Using VASP at the r2SCAN level, we searched for the biaxial strain in the (0001) plane giving Nb6C5N (P-31m) a mean nearest-neighbour distance of 2.2230 Å, within 0.0007 Å. The settings open to us are limited to -1.5, -1, -0.5 and 0 %.

The first run, at 0 %, gives 2.2273 Å. Stretching a crystal usually moves its atoms apart, as is well established. With the value too high, the search moves to -1 % and obtains 2.2179 Å.

Linearly, the target should lie near -0.46 %. The closest setting available is -0.5 %, and it gives 2.2225 Å. That is within the tolerance of the target, so the search stops here.

For reference, the table below gives every run in the order it was made.

```
strain (%)  mean nearest-neighbour distance (Å)
0                                        2.2273
-1                                       2.2179
-0.5                                     2.2225
```